Question: at which share of Cd replaced by Zn does the band gap of CdSeO3 (Pnma) reach 3.31 eV, within 0.02 eV? Calculations with PBEsol in GPAW answer it. Runs are possible only at 0, 25, 50, 75 and 100 %.

A run at 75 % opens the search with 3.39 eV. The value lies above the target, and a single point gives no direction. We therefore try 100 % and get 3.51 eV.

By a straight line through the two latest runs, the target falls at about 58 %. The closest setting, 50 %, yields 3.30 eV. This meets the target of 3.31 eV within the tolerance, and the search stops.